Matching a target minimum direct gap within a set of crystals of space group P-4m2

In this example we have 11 crystals of space group P-4m2 and want to find one whose minimum direct gap is 3.0 eV, within 0.1 eV. The minimum direct gap is calculated for one candidate at a time, using PBE in Quantum ESPRESSO.

Before we start, it helps to look at what earlier calculations tell us. The following table gives the volume per atom for each candidate.

\begin{tabular}{lr}
\hline
candidate & volume per atom (Å³) \\
\hline
ZrTi3O8 & 12.4 \\
LuVN2F2 & 11.7 \\
ZnCd3S4 & 24.5 \\
ScGaN2 & 13.2 \\
SiGe3 & 22.8 \\
Al2PN & 15.1 \\
SiPbC2 & 14.1 \\
ScTaO4 & 10.8 \\
Cd2TeS & 31.0 \\
HgPbS2 & 31.5 \\
RbScCdN2 & 21.8 \\
\hline
\end{tabular}

A helpful pattern comes from earlier results for crystals of space group P-4m2: when the volume per atom is larger, the minimum direct gap is mostly smaller. We use this to decide where to look. The first candidate is ZrTi3O8, and the calculation gives a minimum direct gap of 2.2 eV. Since the result is too low, the next candidate should have a smaller volume per atom. ScTaO4, at 10.8 Å³, gives 2.9 eV. Since this result falls within the tolerance, we have found the crystal that matches 3.0 eV, after two runs.